## Minimum direct gap screening across crystals that contain selenium

Question: which of 11 crystals that contain selenium has a minimum direct gap of 1.116 eV, within 0.090 eV? The minimum direct gap is calculated with LDA (VWN) in FLEUR, one candidate at a time. The crystal structures were relaxed beforehand with PBE. For all candidates the mean atomic mass is available in advance, as listed below.

| candidate | structure | mean atomic mass (u) |
|---|---|---|
| Zn2SeS | P3m1 | 60.4 |
| Pb2SeS | Pmmn | 131.4 |
| CaMnSe2 | I4_1/amd | 63.2 |
| CdSe | wurtzite | 95.7 |
| Cd2SeS | Pmn2_1 | 84.0 |
| Zn2SeS | P-4m2 | 60.4 |
| PbSe | rock salt | 143.1 |
| Mg2PbSe3 | P-3m1 | 82.1 |
| Pb2SeS | R-3m | 131.4 |
| BeSe | zinc blende | 44.0 |
| Mg2SeS | P3m1 | 39.9 |

In earlier results for crystals that contain selenium, mean atomic mass and minimum direct gap mostly move in opposite directions, with a higher mean atomic mass corresponding to a smaller minimum direct gap. Candidates are chosen accordingly. The search begins with CaMnSe2, for which the calculated minimum direct gap is 1.000 eV. Since the result falls short of the target, the search turns to Zn2SeS (P3m1), whose mean atomic mass is lower, at 60.4 u. Its result is 1.145 eV. This crystal satisfies the tolerance for the target value 1.116 eV, which ends the search after two runs.